**Finding the thickness of a film with (11-20) faces that gives ScBC (P6_3/mmc) a set mean nearest-neighbour distance**

The task is to set the thickness of a film with (11-20) faces so that the mean nearest-neighbour distance of ScBC (P6_3/mmc) is 1.864 Å, give or take 0.001 Å. We use PBEsol calculations in Quantum ESPRESSO 7.5. The runs are limited to 4.4, 5.8, 7.3 and 8.7 Å.

We start at 8.7 Å. The result is 1.891 Å. The search started at one end of the range, and the result was too high. That leaves only the settings on one side. I chose 7.3 Å for the next run. The result was 1.886 Å. The last step went the right way, but not far enough. So we go further, to 4.4 Å. This gives 1.864 Å. That is close enough to the target of 1.864 Å. The search stops here.